# A target electronic permittivity among crystals of space group P4/nmm that contain fluorine

Calculations with PBEsol in Quantum ESPRESSO are used to find which of 12 crystals of space group P4/nmm that contain fluorine has an electronic permittivity of 3.690, within 0.100. They are made for one candidate at a time.

Previous calculations provide the minimum direct gap for all candidates. They are shown in the table that follows.

| candidate | minimum direct gap (eV) |
|---|---|
| BaAgTeF | 1.545 |
| SrZnNF | 1.367 |
| SrIF | 4.331 |
| BaBrF | 4.678 |
| BaCuSF | 1.474 |
| CaIF | 4.158 |
| BaClF | 5.229 |
| BaCuSeF | 1.315 |
| SrCaF4 | 6.998 |
| PbBrF | 2.461 |
| SrClF | 5.727 |
| BaLiTeF | 2.531 |

Earlier results for crystals of space group P4/nmm that contain fluorine show that those with a larger minimum direct gap mostly have a lower electronic permittivity. This guides the choice of the next candidate. We begin with BaBrF and obtain 3.347. The value falls short, so we pick CaIF, whose minimum direct gap is smaller at 4.158 eV. It yields 3.845. Joining the last two results by a straight line, we expect the target at a minimum direct gap of about 4.320 eV. Among those left, SrIF (4.331 eV) is nearest and gives 3.651. The search ends with SrIF, whose value of 3.651 is close enough to 3.690. It took three runs.